**Which strain along [100] under uniaxial stress gives NiPtGe2 (Pmc2_1) the wanted transverse strain**

I want to know at which strain along [100] under uniaxial stress the transverse strain of NiPtGe2 (Pmc2_1) reaches −0.177 %, within 0.030 %. I answer this with PBE calculations in VASP. The available runs cover -1, -0.5, +0.5 and +1 % and nothing in between.

My first calculation is at −1 %. It gives 0.335 %.

At this point the value was too high, and it is known that a crystal that is stretched in one direction usually shrinks across it. Following that, I tried +0.5 %, which gave −0.167 %.

This lies close enough to the target of −0.177 %, and I stopped after two runs.